**Finding a chosen density in one of the crystals of space group R3 that contain oxygen**

Which of 11 crystals of space group R3 that contain oxygen has a density of 4.6 g/cm³, within 0.1 g/cm³? The density is calculated for one candidate at a time, with SevenNet-l3i5 in SevenNet 0.13.0.

Already available for all candidates: the mean atomic mass.

```
candidate  mean atomic mass (u)
LuGa3O6                      48
Sc2GaInO6                    37
Y2ScAlO6                     35
ScIn3O6                      49
ScAl2GaO6                    26
YAlGa2O6                     35
TiGa3O6                      35
NaNb2HO6                     31
GaInO3                       47
LiTi2BiO6                    41
ScAl2BiO6                    40
```

Earlier results for crystals of space group R3 that contain oxygen show a trend. Those with a higher mean atomic mass mostly have a higher density. This guides the choice of the next candidate.

1. The first candidate is LuGa3O6. Its density comes out as 7.3 g/cm³.
2. The result is above the target. ScAl2GaO6 has a lower mean atomic mass (26 u) and is tried next. It gives 4.5 g/cm³.

This is the crystal the search was for. The search ends.